The question is what biaxial strain in the (0001) plane brings the density of HfReSe2S2 (P-6m2) to 7.525 g/cm³, give or take 0.020 g/cm³. It is settled by rev-vdW-DF2 calculations in VASP 6.6.1. The choice is restricted to 0, +1.2, +2.4 and +3.6 %.

A first run is made at 0 %. It gives 7.684 g/cm³. So far the result is too high. It is known that stretching a crystal usually lowers its density. The search therefore moves to +1.2 %, which gives 7.528 g/cm³. This lies close enough to the target of 7.525 g/cm³, and the search stops after two runs.